The task was to find the pressure at which the volume per atom of BN (zinc blende) reached 5.76 Å³, within 0.02 Å³. This was determined with PET-OMat-S calculations in UPET. Runs were possible only at 0, 4, 8 and 16 GPa.

At 0 GPa, the initial run yielded 5.94 Å³. It was known that pressure lowers the volume per atom. As the current value was too high, the search moved to 8 GPa, which gave 5.82 Å³. The step had not gone far enough. Going on to 16 GPa gave 5.71 Å³. The search ended without a match. 8 GPa and 16 GPa were adjacent settings whose results bracketed 5.76 Å³, yet both fell outside the tolerance. 16 GPa came closest at 5.71 Å³, and a straight line between the two results reached the target at roughly 12.4 GPa.